The question addressed here was at which strain along [0001] under uniaxial stress the maximum zone-centre phonon frequency without LO shift of BP (wurtzite) would equal 831.67 cm⁻¹ to within 2.00 cm⁻¹. It was answered with PBEsol calculations in the unnamed plane-wave code. The grid of settings comprised -3.6, -2.4, -1.2 and 0 % only.

At 0 %, the initial calculation yielded 807.75 cm⁻¹. A value that was too low came from the first run, which used an extreme setting. The remaining settings all lay on one side, so -1.2 % was taken next, with a result of 815.62 cm⁻¹. A linear estimate from the last two runs placed the target near -3.6 %, so the next run was made at -3.6 %, the closest available setting. It gave 848.88 cm⁻¹. From the last two points, a linear estimate put the target at roughly -2.4 %. The closest setting, -2.4 %, was used next and gave 832.53 cm⁻¹. This lay close enough to the target of 831.67 cm⁻¹, and the search stopped after four runs.